Question: which strain along [0001] under uniaxial stress brings the volume per atom of TiSiC2 (P3m1) to 11.465 Å³, within 0.005 Å³? Method: PBEsol in Quantum ESPRESSO 7.5. Runs are available only at -1, -0.5, 0, +0.5 and +1 %.

Starting at −0.5 % gives a value of 11.449 Å³. The value so far is too low. It is known that stretching a crystal usually gives it more volume. The next setting is therefore +0.5 %. It gives 11.498 Å³. A linear estimate from the last two runs puts the target near −0.17 %. The run is made at 0 %, the closest available setting. The result is 11.474 Å³. The search ends without a match. The target of 11.465 Å³ falls between the results for the neighbouring settings −0.5 % and 0 %. Neither result is within the tolerance. The best is 0 %, with 11.474 Å³. A straight line between them would reach the target at about −0.18 %.